Al2GaSb2As (Imm2): the biaxial strain in the (001) plane at which a target volume per atom is reached

It is to be determined at which biaxial strain in the (001) plane a volume per atom of 27.72 Å³ ± 0.01 Å³ is obtained for Al2GaSb2As (Imm2). CHGNet 0.3.0 calculations are run in the chgnet package for this. Only the settings 0, +0.5, +1 and +1.5 % can be used for the runs.

At 0 %, a value of 27.53 Å³ is found in the first run. It is known that stretching a crystal usually gives it more volume. With the current value too low, the search was therefore moved to +0.5 %, which gave 27.61 Å³. About +1.19 % is obtained as a linear estimate from the last two runs. +1 % is the nearest setting available, and 27.72 Å³ is found there. With this, the target of 27.72 Å³ is met within the tolerance, and the search is ended.